### Searching among crystals of four elements for a given effective electron mass

One of 9 crystals of four elements is wanted whose effective electron mass is 0.202 mₑ within 0.010 mₑ. The effective electron mass comes from LDA runs in CP2K, one crystal per run. Relaxation of the structures had been done earlier, with PBEsol. Table: band gap of each candidate, from earlier calculations.

```
candidate,band gap (eV)
KLaZr2O6 (P4/mmm),2.8
YSc2In3N6 (P3m1),1.1
MgZnHgTe3 (Imm2),0.7
AlGa3In2N6 (Cm),1.1
Zn2Al3GaO8 (Cm),2.3
Y2GaBN4 (P3m1),0.7
MgCdSn2O6 (Pmn2_1),1.4
ScGaBi2O6 (R-3),2.4
YSc2InN4 (I-4m2),0.6
```

In earlier results for crystals of four elements, band gaps and effective electron masses mostly rise together: a larger band gap, a larger effective electron mass. The selection follows this trend.

First run: AlGa3In2N6, giving 0.134 mₑ.

Too low, so next comes a crystal with a larger band gap: MgCdSn2O6, at 1.4 eV. It gives 0.197 mₑ.

The crystal fits the target 0.202 mₑ. The search is finished.